The question for Si7Ge4Sn (Cm) is which share of Ge replaced by C puts its lattice parameter c at 9.25 Å, allowing 0.06 Å either way. We find out with PET-OMat-S calculations in UPET. Only the settings 0, 25, 50, 75 and 100 % were available for the calculations.

We start at 0 %, which gives 9.54 Å.

With the first run at an extreme setting and its value too high, every remaining setting lies on one side of it. Of these, we take 25 % next, and it gives 9.23 Å. With this result inside the tolerance, we can stop the search.